The question addressed was which of 12 crystals of three elements would have a volume per atom of 9.915 Å³ with a tolerance of 0.200 Å³. Calculations with HSE03 in the unnamed code were performed on one candidate at a time. Values of the mean atomic mass, already known for every candidate, are given in the table below.

| candidate | structure | mean atomic mass (u) |
|---|---|---|
| ZrHf3C4 | Cmmm | 84.34 |
| Al3Ni2Rh | P-3m1 | 50.21 |
| ZnSiO3 | R-3 | 28.29 |
| Al8NiAg7 | Pm-3m | 64.35 |
| ZnGeO3 | R-3 | 37.20 |
| Al3CoNi2 | P-3m1 | 42.88 |
| AlWO4 | Cmmm | 45.80 |
| HfMo2N | Cmmm | 96.10 |
| HfW2N | Cmmm | 140.04 |
| CuAgSn | R-3m | 96.71 |
| InCu2N | R-3m | 63.98 |
| CoPd5C2 | C2 | 76.88 |

Earlier results for crystals of three elements showed that those with a higher mean atomic mass mostly had a larger volume per atom, and this guided the choice of candidates. The first calculation, for InCu2N, yielded 13.920 Å³. As the value exceeded the target, the next candidate was ZnSiO3, whose mean atomic mass was lower at 28.29 u. The result was 8.986 Å³. By a linear estimate from the two latest results, the target corresponds to a mean atomic mass of about 35.01 u. The closest remaining candidate, ZnGeO3 at 37.20 u, yielded 9.901 Å³. With this result the search was complete, as the crystal met the target.